Thickness of a film with (010) faces required for a target surface energy in Ni2SiGe (P2_1/m)

The aim is to find the thickness of a film with (010) faces at which the surface energy of Ni2SiGe (P2_1/m) reaches 1.918 J/m², within 0.002 J/m². This is determined from PBEsol calculations in Quantum ESPRESSO 7.5. Only the following settings can be computed: 3.4, 5.1, 6.8 and 8.5 Å.

The initial run is at 5.1 Å. It gives 1.876 J/m². Since the result is too low and the direction of change is unknown from one point, a run at 3.4 Å is added. It yields 1.718 J/m². The last step went the wrong way, so the next run is at 6.8 Å, on the other side. It gives 1.913 J/m². Since the last step fell short of the target, the next setting is 8.5 Å. The result is 1.918 J/m². This is within the tolerance, and the search ends here.

The table below lists all runs described above in the order they were performed.

```
thickness (Å)  surface energy (J/m²)
5.1                            1.876
3.4                            1.718
6.8                            1.913
8.5                            1.918
```